# Dependence of the mean nearest-neighbour distance of CdCu2SiTe4 (I-42m) on biaxial strain in the (100) plane

The biaxial strain in the (100) plane required for the mean nearest-neighbour distance of CdCu2SiTe4 (I-42m) to reach 2.626 Å, within a tolerance of 0.001 Å, is located by a series of MACE-MPA-0 runs in MACE 0.3.16. No settings other than -4.5, -3, -1.5 and 0 % were available for the calculations.

At -1.5 %, a value of 2.616 Å is obtained. 0 % was tried next, because the value so far was too low and stretching a crystal usually moves its atoms apart. It gave 2.626 Å. With this value, the target of 2.626 Å is reached within the tolerance after two runs, and the search was stopped.